### Searching crystals of three elements for a given minimum direct gap

This page records a search among 10 crystals of three elements for a minimum direct gap of 2.41 eV (tolerance 0.20 eV). Each candidate was calculated individually with PBEsol0 as implemented in VASP. The following table gives the previously known mean atomic mass for every candidate.

```
candidate  structure  mean atomic mass (u)
Sc6AsN5         P31m                    35
MgSiAs2        I-42d                    51
Ga3InAs4       P-43m                    78
Al6AsN5         P31m                    26
Mg2CdO3       I4/mmm                    35
In6AsN5         P31m                    69
Mg2ZnO3       I4/mmm                    27
Ga3InP4        P-43m                    56
CaSiAs2        I-42d                    55
Ga3InSb4       P-43m                   101
```

In earlier results for crystals of three elements, crystals with a higher mean atomic mass have mostly shown a smaller minimum direct gap. This observation is used to choose among the candidates.

The search begins with Sc6AsN5, which gives 3.42 eV. The next candidate is CaSiAs2, selected for its higher mean atomic mass of 55 u, since the previous value was too high. Its result is 2.61 eV. This crystal meets the target within the tolerance and is the one sought.